## Which of the films that contain barium comes closest to the wanted electron affinity

The goal is a crystal with an electron affinity of 2.11 eV, within 0.05 eV, from among 8 films that contain barium. Each candidate is computed separately using PBE in SIESTA. Relaxation of the structures was done separately, with r2SCAN, before the present calculations.

Earlier calculations provide the following band gap for the candidates.

| candidate | crystal structure | film | band gap (eV) |
|---|---|---|---|
| Ba2YNbO6(110) | Fm-3m | 12.0 Å | 2.83 |
| BaZrO3(100) | I4/mcm | 11.9 Å | 3.50 |
| BaSe2(010) | C2/c | 7.2 Å | 0.76 |
| BaTeS2(100) | P-42_1m | 14.4 Å | 1.21 |
| BaCd2P2(11-20) | P-3m1 | 8.9 Å | 0.90 |
| BaSnS2(010) | P2_1/c | 6.2 Å | 2.14 |
| Ba2TaBiO6(010) | C2/m | 6.1 Å | 3.10 |
| Ba2PCl(11-20) | R-3m | 4.6 Å | 1.96 |

Earlier results for films that contain barium show that those with a larger band gap mostly have a smaller electron affinity. This guides the choice.

For the first candidate, BaCd2P2(11-20), the calculated electron affinity is 2.61 eV. The result exceeds the target. The next candidate should have a larger band gap, and BaTeS2(100), at 1.21 eV, is chosen. It yields 3.99 eV. The result for BaTeS2(100) moved away from the target, against the rule of thumb. The band gap is evidently not all that counts. The search continues. A value above the target calls for a larger band gap. The choice is Ba2TaBiO6(010), whose band gap is 3.10 eV, and its result is 1.77 eV. By a linear estimate from the last two results, the target corresponds to a band gap near 2.81 eV. Ba2YNbO6(110), with 2.83 eV, is the closest remaining candidate and gives 2.12 eV. The target was 2.11 eV. This crystal meets it within the tolerance, so the search stops here.